At which biaxial strain in the (110) plane does the volume per atom of AlP (zinc blende) reach 21.434 Å³, within 0.030 Å³? Calculations with GFN1-xTB in tblite answer this. The search is limited to the settings -1, -0.5, 0, +0.5 and +1 %, since runs are possible there and nowhere else.

The first run, at 0 %, gives 21.495 Å³.

So far the result is too high. It is known that stretching a crystal usually gives it more volume. This points to -0.5 % as the next setting, which gives 21.349 Å³.

Among the available settings, none hits the target. The results for -0.5 % and 0 % bracket 21.434 Å³, and these two settings are neighbours. The better of them is 0 %, with 21.495 Å³. By linear interpolation, the target would be reached at roughly -0.21 %.